Using UPET 0.3.1 with PET-OMat-S, we locate the biaxial strain in the (0001) plane at which LaAlO3 (R-3c) reaches a density of 6.348 g/cm³ to within 0.010 g/cm³. The available settings are limited to -0.5, 0, +0.5 and +1 %.

A first run at 0 % gives a value of 6.376 g/cm³. The current value is too high. Since stretching a crystal usually lowers its density, the next run uses +0.5 % and gives 6.327 g/cm³. Between 0 % and +0.5 %, two adjacent settings, the result passes the target of 6.348 g/cm³, but neither run lands within the tolerance. We report +0.5 % as the closest, with 6.327 g/cm³. Linear interpolation places the target at about +0.29 %.